The pressure at which the mean nearest-neighbour distance of ZnSiN2 (P3m1) reaches 1.7624 Å, within 0.0005 Å, is sought here by calculations with LDA in CP2K. The settings considered here are restricted to 0, 1.5, 3 and 4.5 GPa.

At 0 GPa, a value of 1.7659 Å is obtained.

It is known that pressure usually brings the atoms closer together. With the current value too high, the calculation was therefore repeated at 1.5 GPa, which yielded 1.7626 Å.

With this value, the target of 1.7624 Å is met within the tolerance, so the search was ended after two runs.